To find which of 8 crystals of space group P1 that contain sulfur reaches a band gap of 0.931 eV within 0.030 eV, the band gap is calculated for one candidate after another with PBEsol in SIESTA. The volume per atom of each candidate is known from previous calculations:

```
candidate    volume per atom (Å³)
Ga2HgS4                      21.7
In2CdSe3S                    27.2
In2CdSeS3                    25.6
CdPb3Te2SeS                  29.0
ZnCu2SiSe3S                  20.4
ZrZnCu2Se3S                  22.1
Li2SnS2O                     18.0
ZnCu2SnSe3S                  22.4
```

In earlier results for crystals of space group P1 that contain sulfur, the band gap is mostly smaller when the volume per atom is larger. This is used to choose the next candidate.

For Li2SnS2O, the first candidate, the band gap comes out as 1.391 eV. To bring the value down, Ga2HgS4 is taken next, with a larger volume per atom of 21.7 Å³. It gives 1.105 eV. This is too high, so the next candidate has a larger volume per atom: ZnCu2SnSe3S, with 22.4 Å³. It gives 0.000 eV. A straight line through the last two results puts the target at a volume per atom of about 21.8 Å³. Of the remaining candidates, ZrZnCu2Se3S comes nearest, with 22.1 Å³. It gives 0.924 eV. The target value 0.931 eV is met by this crystal, and the search stops.